At which pressure does the lattice parameter a of RbCl (rock salt) reach 6.2324 Å, within 0.0200 Å? We answer this with a series of r2SCAN calculations in VASP. Runs were possible at 0, 1.5, 3, 4.5 and 6 GPa and at no other settings, which limits the question to these points.

The first run, at 3 GPa, gives 6.3349 Å. The value so far was too high. Because pressure usually shortens the lattice parameters, the next run used 4.5 GPa, which gave 6.2430 Å. That is close enough to the target of 6.2324 Å, and the search is complete after two runs.